For Fe2CoPd (P4/mmm), the biaxial strain in the (001) plane was sought at which the Fermi velocity equalled 3.17 ×10⁵ m/s to within 0.01 ×10⁵ m/s. All runs used PBEsol in VASP 6.6.1. No runs could be made outside the settings -1.5, -1, -0.5 and 0 %.

A first calculation at 0 % returned 3.30 ×10⁵ m/s.

Since the first run was already at the limit of the range and gave too high a value, the remaining settings all lay in one direction. -0.5 % was selected next. Result: 3.27 ×10⁵ m/s.

The step had not gone far enough. Going on to -1 % gave 3.23 ×10⁵ m/s.

The last two runs, joined by a straight line, indicated about -1.75 %. At -1.5 %, the closest available, the result was 3.17 ×10⁵ m/s.

This satisfied the target value, 3.17 ×10⁵ m/s, within the tolerance. The search was stopped after four runs.

All runs from the steps above were collected in the table below, earliest first.

<table>
<tr><th>strain (%)</th><th>mean Fermi velocity (×10⁵ m/s)</th></tr>
<tr><td>0</td><td>3.30</td></tr>
<tr><td>-0.5</td><td>3.27</td></tr>
<tr><td>-1</td><td>3.23</td></tr>
<tr><td>-1.5</td><td>3.17</td></tr>
</table>